We seek the pressure for which the calculated lattice parameter c of Si2GeSnO8 (Immm) equals 6.25 Å within 0.01 Å. All runs use PBEsol in VASP. The setting can take only the values 0, 3, 6, 9 and 12 GPa, and each run uses one of these.

The search starts at 0 GPa. The result there is 6.31 Å. The current value is too high, and pressure usually shortens the lattice parameters. Accordingly, 3 GPa is chosen next. It gives 6.28 Å. A straight line through the last two points puts the target near 6.0 GPa. We run at 6 GPa, the nearest available setting, and obtain 6.25 Å. This meets the target of 6.25 Å within the tolerance. The search is complete.

The table below lists all runs described above, in the order in which they were made.

```json
[
  {"pressure (GPa)": 0, "c (Å)": 6.31},
  {"pressure (GPa)": 3, "c (Å)": 6.28},
  {"pressure (GPa)": 6, "c (Å)": 6.25}
]
```